# ZrWSi (P-62m): adjusting share of Zr replaced by V to obtain a required mean nearest-neighbour distance

At which share of Zr replaced by V does the mean nearest-neighbour distance of ZrWSi (P-62m) reach 2.5352 Å, within 0.0100 Å? This is determined here through PBEsol calculations in VASP 6.6.1. Results can be obtained at 0, 33.3, 66.7 and 100 %. Intermediate or additional settings are not available.

Starting at 0 %, the value obtained is 2.6190 Å. An extreme setting was used for the first run, and the resulting value exceeded the target. The remaining settings all lie on one side of it. Of these, 66.7 % came next and gave 2.5069 Å. As 0 % and 66.7 % bracket the target, the search continues at 33.3 %, which lies between them. The value there is 2.5572 Å. The results for the adjacent settings 33.3 % and 66.7 % enclose the target of 2.5352 Å, yet both lie outside the tolerance. The search thus ends without a match. The better of the two is 33.3 %, at 2.5572 Å. Linear interpolation between the results indicates a crossing at about 48 %.